Among 8 crystals of space group R-3m that contain chlorine, we look for one with a minimum direct gap of 0.6 eV within 0.1 eV. The minimum direct gap is calculated for one candidate at a time with PBE in CP2K. Previous calculations give the mean nearest-neighbour distance of all candidates. They are shown in the following table.

```
candidate  mean nearest-neighbour distance (Å)
KNaCl2                                    2.98
Ag2ICl                                    2.91
K2ICl                                     3.33
Na2ICl                                    3.01
KLaCl4                                    2.94
LiCuCl2                                   2.58
CsNaCl2                                   3.11
PtPbCl6                                   2.43
```

Earlier results for crystals of space group R-3m that contain chlorine show that those with a larger mean nearest-neighbour distance mostly have a larger minimum direct gap. This guides the choice among the candidates.

1. Starting with K2ICl, the result is 3.7 eV.
2. The value lies above the target. The next choice is Ag2ICl, with a smaller mean nearest-neighbour distance of 2.91 Å. It gives 0.6 eV.

This value is within the tolerance. The search ends with this crystal, after two runs.